Selecting a crystal by band gap from crystals of space group P3m1 that contain selenium

Of 14 crystals of space group P3m1 that contain selenium, one is sought whose band gap comes to 2.8 eV, within 0.1 eV. Each candidate is calculated in turn with HSE06 in VASP. Structural relaxation preceded these calculations and used PBEsol. The table lists the known mean atomic mass of every candidate.

| candidate | mean atomic mass (u) |
|---|---|
| Cd4TeSe2S | 96 |
| ZrHfVSe6 | 88 |
| Zn2Cd4Se3S3 | 76 |
| NaSbTeSe | 88 |
| Cd3SeS2 | 80 |
| Hg3TeSeS | 140 |
| Ge2SnTe2Se | 100 |
| MgZnSe2 | 62 |
| Hg4TeSe3 | 146 |
| Mg3HgSe2S2 | 62 |
| ZrHfSnSe6 | 96 |
| Zn2CdSe2S | 72 |
| MgCd2Hg3Se6 | 110 |
| MnPb2TeSe2 | 126 |

Among crystals of space group P3m1 that contain selenium, a higher mean atomic mass has mostly gone with a smaller band gap in earlier results, and the search uses this as a guide.

The search starts with Hg3TeSeS, which gives 0.0 eV. This is too low, so the next candidate has a lower mean atomic mass: MgZnSe2, at 62 u. It gives 2.8 eV. This is the crystal that was looked for, and the search stops here.